**Finding the biaxial strain in the (0001) plane for a target mean nearest-neighbour distance in BaAl9Fe2 (P6/mmm)**

For BaAl9Fe2 (P6/mmm), the mean nearest-neighbour distance depends on the biaxial strain in the (0001) plane. This search finds the biaxial strain in the (0001) plane that gives a mean nearest-neighbour distance of 2.5241 Å, within 0.0007 Å. The calculations are done with PBE in VASP 6.6.1. The available settings are limited to -1.5, -1, -0.5 and 0 %.

The starting setting is −0.5 %. The calculated value there is 2.5328 Å. The value so far is too high. Since stretching a crystal usually moves its atoms apart, the next setting is taken from the side this points to. That setting is −1.5 %. It gives 2.5236 Å. This value lies within the tolerance. The search is complete after two runs.